## Search among crystals of space group Pnma for a given density

Goal: find one of 12 crystals of space group Pnma with a density of 12.2 g/cm³, within 0.3 g/cm³. Candidates are calculated one by one with SevenNet-l3i5 in SevenNet 0.13.0. The mean atomic mass is already known for each candidate:

| candidate | mean atomic mass (u) |
|---|---|
| NaMgF3 | 20.86 |
| PtSi | 111.58 |
| CdSnO3 | 55.82 |
| ZrSO5 | 29.04 |
| Rh2Sn | 108.18 |
| VSO5 | 23.29 |
| Sr2Si | 67.78 |
| MnO2 | 28.98 |
| CoP | 44.95 |
| Na2Te | 57.86 |
| MnCoP | 48.28 |
| Al2SnO5 | 31.58 |

The search relies on a rule for crystals of space group Pnma. From earlier results, those with a higher mean atomic mass mostly show a higher density.

1. The search begins with MnO2, which gives 4.5 g/cm³.
2. Too low. We pick a candidate with a higher mean atomic mass, PtSi (111.58 u). The result is 12.0 g/cm³.

The search is complete. This is the crystal it was looking for.